## Matching a wanted band gap within a set of crystals that contain sulfur

Among 8 crystals that contain sulfur, one with a band gap of 2.09 eV, within 0.04 eV, is sought. Calculations with PBEsol+D3 in SIESTA 5.4.2 are run one candidate at a time. Relaxation of the structures was done earlier, with HSE06.

All candidates have a known mean atomic mass. The table gives these values.

```
candidate   structure  mean atomic mass (u)
AlGa3Ag4S8         C2                  57.8
AlGaAg2S4         I-4                  55.1
AgGaS2          I-42d                  60.4
Al3GaAg4S8         C2                  52.4
AlAgS2          I-42d                  49.7
ZnS            P6_3mc                  48.7
In4CdP4S          R3m                  72.8
In2S3              Cc                  65.2
```

We choose candidates using a trend in earlier results for crystals that contain sulfur. In these, the band gap is mostly smaller when the mean atomic mass is higher.

The search begins with AgGaS2. Its band gap is 1.16 eV. This is too low, so the next candidate has a lower mean atomic mass: AlAgS2, with 49.7 u. It gives 2.10 eV. With 2.10 eV, AlAgS2 meets the target. In total, two runs were made.